The aim is to find the strain along [010] under uniaxial stress at which WMoN2 (C2/m) has a transverse strain of -0.25 %, within 0.02 %. The runs were made with PBE in Quantum ESPRESSO. Only the settings -1, -0.5, +0.5 and +1 % are available for runs.

The result of the first run, at -1 %, is 0.25 %.

It is known that a crystal that is stretched in one direction usually shrinks across it. As the value obtained so far is too high, the search moves to +0.5 %, and the result there is -0.12 %.

A straight line through the last two runs reaches the target at about +1.03 %. The nearest available setting is +1 %, which gives -0.24 %.

The result lies within the tolerance, and the search stops here.